The question for this entry: at which pressure does the minimum optical phonon frequency of W2Mo2Se5S3 (P3m1) reach 23.3 cm⁻¹, within 0.6 cm⁻¹? We answer it with PBE+D3(BJ) calculations in the unnamed code. Calculations can be done at 0, 2, 4, 6 and 8 GPa, and at no other setting.

The first run, at 0 GPa, gives 19.3 cm⁻¹. Because the first run already used an extreme setting and its value was too low, the search can only move in one direction. We tried 2 GPa next, which gives 23.1 cm⁻¹. The result lies within the tolerance, and we stop the search at this point.